Problem: for ZrNbN2 (P4/mmm), which biaxial strain in the (001) plane brings the density to 7.730 g/cm³ within 0.010 g/cm³? Each trial is a PBE calculation in VASP 6.6.1. Runs are possible only at -0.5, 0, +0.5 and +1 %.

A first run at 0 % yields 7.695 g/cm³. So far the result is too low, and stretching a crystal usually lowers its density. This points to -0.5 %, which gives 7.754 g/cm³. Result: no setting found. The neighbours -0.5 % and 0 % bracket 7.730 g/cm³, both outside the tolerance, and -0.5 % comes closer, at 7.754 g/cm³. Interpolating linearly, 7.730 g/cm³ would be reached at about -0.30 %.